**Selecting one of the films with (100) faces by its electron affinity**

Among 12 films with (100) faces, we look for one with an electron affinity of 2.13 eV within 0.10 eV. The electron affinity is calculated for one candidate at a time with PBE in VASP. Structure relaxation had been done separately with PBEsol.

The band gap of each candidate is known from earlier calculations. The values are listed below.

| candidate | crystal structure | film | band gap (eV) |
|---|---|---|---|
| SiGeO4(100) | Pmn2_1 | 8.4 Å | 1.12 |
| MgGeO3(100) | C2/m | 12.4 Å | 2.97 |
| Si3Ge2C(100) | Imm2 | 3.6 Å | 0.80 |
| Zr2SeO3(100) | – | 10 Å, Se at the surface | 0.69 |
| Al2B3N5(100) | C2 | 12.5 Å | 3.54 |
| LiBeAs(100) | P4/nmm | 7.5 Å | 1.27 |
| HfO2(100) | P4_2/nmc | 3.6 Å | 3.88 |
| NbAlO4(100) | C2/m | 5.8 Å | 3.71 |
| BaBiBrO2(100) | I4mm | 8.1 Å | 2.12 |
| Sb2PClO(100) | P4/nmm | 7.8 Å | 0.55 |
| TiSiO4(100) | Cmmm | 12.5 Å | 1.25 |
| GaInS2(100) | Pmn2_1 | 9.4 Å | 1.32 |

The choice of candidates is guided by earlier results for films with (100) faces. In these, the electron affinity is mostly smaller when the band gap is larger. The search starts with Zr2SeO3(100), which gives 4.97 eV. Too high a result calls for a larger band gap. The candidate Al2B3N5(100), at 3.54 eV, gives 2.07 eV. The crystal therefore meets the target. No further candidates were examined.